**The biaxial strain in the (001) plane at which Ti3Sn (Cu3Au type) attains a prescribed in-plane stress**

This section determines, by calculation with r2SCAN+SOC in the unnamed code, the biaxial strain in the (001) plane that gives Ti3Sn (Cu3Au type) an in-plane stress of 1.024 GPa to within 0.100 GPa. At settings other than -1.6, -0.8, +0.8 and +1.6 %, no runs could be done.

At -1.6 %, the first calculation yields -1.247 GPa.

The current result is too low, and more stretching needs more tensile stress. This fixes the side on which the next setting is chosen. At +0.8 % the calculation gives 0.581 GPa.

A straight line fitted through the two latest points meets the target near +1.38 %. The closest setting available, +1.6 %, yields 1.042 GPa.

This result is close enough to the target of 1.024 GPa, so the search stops here, after three runs in total.